**A worked search through crystals that contain indium for a given formation energy**

The question is which of 14 crystals that contain indium has a formation energy of -1.992 eV/atom, within 0.080 eV/atom. It is answered by calculating the formation energy of the candidates one by one, with PBEsol in VASP. Before the search is started, the known values of mean nearest-neighbour distance for the candidates are listed, taken from earlier calculations.

| candidate | structure | mean nearest-neighbour distance (Å) |
|---|---|---|
| Al4InSb5 | R3m | 2.68 |
| In7Sb5As2 | R3m | 2.75 |
| Li2InPd | F-43m | 2.73 |
| Ga3InAs2N2 | Pm | 2.13 |
| Sc2InCu3O6 | C2/m | 1.90 |
| Ca2In2O5 | Ima2 | 2.12 |
| Al2InAs3 | P3m1 | 2.48 |
| In2BSb3 | P-3m1 | 2.87 |
| GaInTe2 | R-3m | 2.97 |
| InCuBr3 | P2_1/c | 2.57 |
| Mg2InCuSe4 | P1 | 2.48 |
| YSc3InN5 | Imm2 | 2.25 |
| In2PbP2 | Cmcm | 2.57 |
| Al2GaInN4 | P4/mmm | 2.04 |

In earlier results for crystals that contain indium, crystals with a larger mean nearest-neighbour distance mostly showed a higher formation energy. Candidates are therefore picked with this trend in mind. To begin with, the formation energy of Al4InSb5 is calculated. It is -0.094 eV/atom. The value is too high. The next candidate is therefore Sc2InCu3O6, whose mean nearest-neighbour distance of 1.90 Å is smaller, and -1.998 eV/atom is found for it. The target, -1.992 eV/atom, is met within the tolerance, so the search ends with this crystal after two runs.